For ReMo3Se3S5 (P3m1), the biaxial strain in the (0001) plane that brings the strain normal to the plane to −0.31 % within 0.06 % was sought through calculations with PBE+D3(BJ) in VASP. Runs are restricted to the settings -1.6, -0.8, +0.8 and +1.6 %.

The calculation at +1.6 %, the first of the series, gave −0.55 %.

Because a crystal that is stretched in a plane usually gets thinner across it, a value that is too low indicates on which side the next setting should lie. Accordingly, −0.8 % was tried, with a result of 0.29 %.

A linear estimate from the last two runs places the target near +0.91 %. The run was made at +0.8 %, the closest setting available, and gave −0.29 %.

With this, the target was reached to within the tolerance after three runs in total.